Target: a change in volume per atom of -3.577 %, within 0.300 %, from a pool of 10 point defects in crystals that contain phosphorus. Each run covers one candidate, using LDA in GPAW. For each candidate, the distance to the site's neighbours from earlier calculations is as follows.

| candidate | crystal structure | defect | mean distance to neighbours (Å) |
|---|---|---|---|
| Ga6AsP5 | Pm | 16.7% Ge | 2.37 |
| In2AsP | P-4m2 | 12.5% Pb | 2.68 |
| Al4As3P | Amm2 | Te-doped, cell of 32 atoms | 2.67 |
| GaIn3P4 | P-43m | 25% Te | 2.82 |
| In3Sb2P | P3m1 | 25% Ge | 2.62 |
| AlInSbP | Pm | 12.5% Ge | 2.49 |
| AlB3As2P2 | R3m | Ge-doped, cell of 32 atoms | 2.06 |
| GaP | zinc blende | Sn-doped, cell of 32 atoms | 2.50 |
| Al3In2AsP4 | Imm2 | 25% Si | 2.53 |
| Ga2AsP | P-4m2 | 25% Si, +1% biaxial strain in the (001) plane | 2.30 |

For point defects in crystals that contain phosphorus, earlier results mostly pair a larger distance to the site's neighbours with a larger change in volume per atom. Candidates are picked with this in mind. We start with Al3In2AsP4 with 25% Si, which gives 1.933 %. Above target, so we choose a smaller distance to the site's neighbours. Ga2AsP with 25% Si (2.30 Å) gives -3.649 %. That matches the target of -3.577 %, and the search among crystals stops here.